Goal: find the share of Ga replaced by In at which Ga2S3 (Cc) has a refractive index at 193 nm of 2.44 (±0.02). All runs used r2SCAN in VASP. Runs are only available at 0, 25, 50, 75 and 100 %.

The first run, at 100 %, gives 2.20. Since the starting run used an extreme setting and fell short, everything left lies on one side of it. 75 % is next and gives 2.32.

Drawing a straight line through the last two results gives about 50 %. At 50 %, the closest setting, the result is 2.43. This is within the tolerance, and the search is done.

The table lists every run from above in the order it was made.

| share replaced (%) | refractive index at 193 nm |
|---|---|
| 100 | 2.20 |
| 75 | 2.32 |
| 50 | 2.43 |